Finding the strain along [0001] under uniaxial stress that gives ZnO (wurtzite) a set band gap

The band gap of ZnO (wurtzite) depends on the strain along [0001] under uniaxial stress. We look for the setting that gives 0.718 eV, within 0.004 eV. Each run uses PBE in VASP 6.6.1. Our data set gives results at -1.2, 0, +1.2 and +2.4 % only.

The first run, at −1.2 %, gives 0.743 eV. The first run used a setting at one end of the range and gave a value that is too high. Only settings on one side remain. The next run therefore uses +1.2 %, which gives 0.689 eV. A straight line through the last two runs reaches the target at about −0.1 %. The nearest available setting is 0 %. It gives 0.718 eV. The result is within the tolerance, so no further run is needed.